**Which of the crystals of space group Cm has the wanted maximum zone-centre phonon frequency without LO shift**

15 crystals of space group Cm. Looking for a maximum zone-centre phonon frequency without LO shift of 169.99 cm⁻¹ (within 20.00 cm⁻¹). One calculation per candidate, PET-MAD-S 1.6 in UPET.

Mean nearest-neighbour distance of the candidates, from earlier calculations:

```
candidate      mean nearest-neighbour distance (Å)
Sc2Al3BN6                                    1.819
LuTa2BiSe8                                   2.548
TaVCN                                        2.129
ZnCd2Te3                                     2.726
Ge2BiSbTe5                                   2.832
Al2GaIn3As3N3                                2.107
Ga2InAsN2                                    2.073
Si3GeSnC3                                    2.001
GaInSbN                                      2.017
Rb2K2Se3S3                                   2.665
In4AsP3                                      2.567
W4Si5Ge3                                     2.607
Al2Ga3InN6                                   1.929
Hg4Se3S                                      2.632
Si8GeC3                                      1.948
```

Among crystals of space group Cm, earlier results link a larger mean nearest-neighbour distance to a lower maximum zone-centre phonon frequency without LO shift in most cases. The choice follows this.

First calculation, TaVCN: 654.40 cm⁻¹. The value is too high. With a larger mean nearest-neighbour distance of 2.832 Å, Ge2BiSbTe5 is next and gives 165.16 cm⁻¹. The crystal we looked for is found. The search ends.